### Finding the right effective electron mass among crystals that contain zirconium

Looking for an effective electron mass of 0.89 mₑ within 0.03 mₑ among 9 crystals that contain zirconium, calculating one candidate at a time with WC in SIESTA. Structures come from an earlier relaxation with PBE.

From earlier calculations we already know the band gap for every candidate. Here they are:

```
candidate	band gap (eV)
Ba2ZrPbO6 (P4/mmm)	0.928
Sr2ZrTiO6 (P4/mmm)	2.239
Ca2ZrSnO6 (Pmm2)	2.182
ZrSiGeO6 (P2)	4.407
ZrSi2GeO8 (I-4m2)	1.027
Ba2ZrSnO6 (P4/mmm)	2.665
ZrHfO4 (P-4m2)	4.149
ZrSi5N8 (I-4)	3.170
Ba2SrZr3O9 (P-3m1)	3.029
```

Earlier results for crystals that contain zirconium show that those with a larger band gap mostly have a larger effective electron mass, which helps pick the next candidate. The first run is Ba2SrZr3O9, giving 0.49 mₑ. Below target. Next is ZrSiGeO6, with a larger band gap (4.407 eV). Result: 0.99 mₑ. Drawing a straight line through the two latest points suggests a band gap near 4.131 eV. So next is ZrHfO4 (4.149 eV): 0.85 mₑ. Search closed after three runs without a hit. Going by the results so far and the rule we used to steer the search, the crystal we want should have a band gap between 4.149 eV and 4.407 eV, but none of the remaining candidates falls in that window. The closest was ZrHfO4, at 0.85 mₑ.